Out of 13 point defects in crystals that contain aluminium, which one has a change in volume per atom of 1.9 % (within 0.2 %)? To find out, we calculated the change in volume per atom for the candidates one after the other, using GFN1-xTB in tblite.

Here are the distances to the site's neighbours of all the candidates, as found in earlier calculations.

| candidate | crystal structure | defect | mean distance to neighbours (Å) |
|---|---|---|---|
| AlInP2 | P3m1 | 25% Zn | 2.537 |
| Al2Ga3P5 | R3m | S-doped, cell of 30 atoms | 2.448 |
| AlIn2AsP2 | P3m1 | Mg-doped, cell of 24 atoms | 2.530 |
| AlAs | zinc blende | 12.5% Bi | 2.575 |
| AlIn5P6 | P-4m2 | O-doped, cell of 24 atoms | 2.368 |
| Al4AsP3 | Amm2 | 6.25% Pb | 2.764 |
| AlGaInAs3 | P3m1 | 12.5% Zn | 2.565 |
| Al2InAsP2 | Cm | 12.5% Se | 2.593 |
| Al4In3As3P4 | R3m | Se-doped, cell of 42 atoms | 2.485 |
| GaAlP2 | Cm | Sn-doped, cell of 24 atoms | 2.651 |
| AlGa2As2P | I-4m2 | Si-doped, cell of 30 atoms | 2.367 |
| Ga3AlAs4 | Cm | Cd-doped, cell of 32 atoms | 2.685 |
| Al2Ga3SbAs4 | R3m | C-doped, cell of 30 atoms | 2.105 |

Previous results for point defects in crystals that contain aluminium suggest that the distance to the site's neighbours and the change in volume per atom tend to rise together: a larger distance to the site's neighbours mostly means a larger change in volume per atom. We let this guide our choice.

1. First we calculated Se-doped Al4In3As3P4: 0.7 %.
2. This is too low, so next we tried a crystal with a larger distance to the site's neighbours: AlInP2 with 25% Zn, whose distance to the site's neighbours is 2.537 Å. It gives 1.9 %.

So this is the crystal we were looking for.